How the biaxial strain in the (110) plane can be chosen to give Sr3ZrHf2O9 (P4/mmm) a set band gap

For Sr3ZrHf2O9 (P4/mmm), we look for the biaxial strain in the (110) plane that brings the band gap to 3.241 eV, allowing a deviation of 0.004 eV, and we do so by running LDA calculations in SIESTA 5.4.2. Before these calculations were made, the crystal structures had been relaxed with a different method, r2SCAN. In answering this, we are restricted to the settings at which a run can be made, namely -2.25, -1.5, -0.75 and 0 %.

Our first run is made at 0 % and returns 3.324 eV. The first run was made at one end of the range of settings, and its value came out too high. Only settings on one side of it are left to try, so we turn next to -0.75 %, which gives 3.312 eV. That step moved the right way yet fell short, so the next run is at -2.25 %, further along, and it yields 3.242 eV. The run at -2.25 % gives 3.242 eV, which meets the target, so we stop here after three runs.